We look for the strain along [0001] under uniaxial stress that brings the transverse strain of Si4SnC5 (P3m1) to -0.17 % within 0.03 %, calculating with MACE-MPA-0 in MACE 0.3.16. The possible settings for a run are limited to -2, -1, +1 and +2 %, so the answer has to be found among these values.

We begin at -2 %, which yields 0.35 %.

Because a crystal that is stretched in one direction usually shrinks across it, a result that is too high tells us which side to search next. The protocol takes -1 % and obtains 0.17 %.

Assuming a straight-line dependence through the last two runs, the target would be met at about +0.9 %. At +1 %, the nearest available setting, the result is -0.16 %.

That is within the tolerance, and no further run is needed.